# Which biaxial strain in the (001) plane gives the density we want for Ni3PdSi4 (Pm)

This search looks for the biaxial strain in the (001) plane at which the density of Ni3PdSi4 (Pm) hits 6.584 g/cm³ to within 0.020 g/cm³, using PBEsol as implemented in VASP. Only -3, -1.5, 0, +1.5 and +3 % are available as settings for a run.

At 0 % the result is 6.542 g/cm³. The current result is too low. It helps to recall that stretching a crystal usually lowers its density. Following that, we moved to -3 %, with a result of 6.742 g/cm³. The target lies between the results at -3 % and 0 %, so the next run is at -1.5 %, between the two. It gives 6.644 g/cm³. Between the neighbouring settings -1.5 % and 0 % the result passes through 6.584 g/cm³, but neither run lands within the tolerance. The nearest is 0 % with 6.542 g/cm³. A straight line between the two results puts the crossing at about -0.6 %. No setting is found.